For LiF (rock salt), the pressure is changed until the mean nearest-neighbour distance is 1.923 Å, within 0.004 Å. All runs are done with PBEsol in VASP 6.6.1. Only the values 0, 3, 6 and 12 GPa can be sampled in the calculations.

We start at 3 GPa. The result is 1.977 Å. The last value was too high. It is known that pressure usually brings the atoms closer together. This points to 6 GPa as the next setting. The run gave 1.956 Å. A linear estimate from the last two runs puts the target near 10.7 GPa. The closest setting is 12 GPa. It gives 1.921 Å. This value is close enough to the target. The search is complete after three runs.

The following table gives all runs above, in the sequence in which they were made.

| pressure (GPa) | mean nearest-neighbour distance (Å) |
|---|---|
| 3 | 1.977 |
| 6 | 1.956 |
| 12 | 1.921 |